Here, SevenNet-l3i5 calculations in SevenNet 0.13.0 locate the share of Sn replaced by Si that gives Ge11Sn5 (Pm) a lattice parameter c of 13.4508 Å to within 0.0400 Å. Only the settings 0, 40, 60, 80 and 100 % are available for this search.

A first run at 100 % returns 13.1508 Å.

The opening run takes the outermost setting and falls short of the target. No setting lies further out, so the next candidate is 60 %. It gives 13.4364 Å.

With this result inside the tolerance, the search concludes after two runs.